Minimum direct gap among crystals that contain magnesium

Which of 11 crystals that contain magnesium has a minimum direct gap of 1.796 eV, within 0.100 eV? The minimum direct gap is calculated with PBE in SIESTA 5.4.2, one candidate at a time. The geometries were taken from an earlier relaxation with PBEsol. Each candidate's mean atomic mass is known beforehand and is given here.

```
candidate           mean atomic mass (u)
Mg2ZrHfO6 (P4/mmm)                    41
Mg2SiSnAs4 (I-4)                      62
Mg4Ta2O9 (P-3c1)                      40
Mg3Zn5O8 (Pm)                         33
Mg5TeSe2S2 (I4mm)                     47
MgZn2O3 (R3)                          34
MgTiO3 (R-3c)                         24
MgSc4CdSe8 (F-43m)                    68
CaMgSi2O6 (R-3)                       22
Mg4Ta2S9 (P-3c1)                      50
MgHg2Te2S (Imm2)                     119
```

For crystals that contain magnesium, earlier results indicate that the minimum direct gap is mostly smaller where the mean atomic mass is higher. The choice of candidates follows this.

We start with Mg4Ta2S9, which gives 1.023 eV. The result falls short of the target. The next candidate therefore has a lower mean atomic mass: MgZn2O3 (34 u), which gives 1.675 eV. Joining the last two results by a straight line gives about 31 u as the mean atomic mass for the target. Mg3Zn5O8, with 33 u, is nearest among those left and gives 1.753 eV. This result lies within the tolerance, so this crystal is the one looked for.